**Setting the volume per atom of TaVO5 (Pm) by adjusting the pressure**

The volume per atom of TaVO5 (Pm) depends on the pressure, and the task is to find the setting at which it equals 10.721 Å³ within 0.100 Å³. All calculations use PBE in CP2K. It should be kept in mind that the runs are restricted to the settings 0, 5, 10, 15 and 20 GPa.

The search begins at 15 GPa, where the result is 11.035 Å³. So far the value is too high. Since pressure lowers the volume per atom, the next setting should lie on the side that corrects this, and 20 GPa was chosen. It gave 10.685 Å³.

This is close enough to the target to end the search, which took two runs in total. By interpolation between the calculated results, exactly 10.721 Å³ would correspond to a setting of about 19.49 GPa.